Using VASP with PBE, a series of runs for BaNa4N2 (I4_1/amd) was made to locate the pressure that gives a lattice parameter c of 29.296 Å to within 0.090 Å. Only the settings 0, 2, 4 and 6 GPa were accessible in the calculations.

A value of 30.062 Å is obtained in the first run, at 0 GPa. So far the result is too high, and pressure usually shortens the lattice parameters. The search therefore moves to 2 GPa, where the value is 29.349 Å. Since this is within the tolerance, no further runs are needed, and the search is complete after two runs.